At which biaxial strain in the (001) plane does the mean nearest-neighbour distance of MgGa2O4 (spinel) reach 1.9924 Å, within 0.0010 Å? PBE calculations in VASP answer this. The set of possible settings consists of -2, -1, 0, +1 and +2 % and nothing in between.

We start at 0 % and obtain 2.0007 Å.

The current result is too high. We use the fact that stretching a crystal usually moves its atoms apart and choose -1 % as the next setting. This run gives 1.9926 Å. With this run the target 1.9924 Å is met within the tolerance. The search is complete after two runs.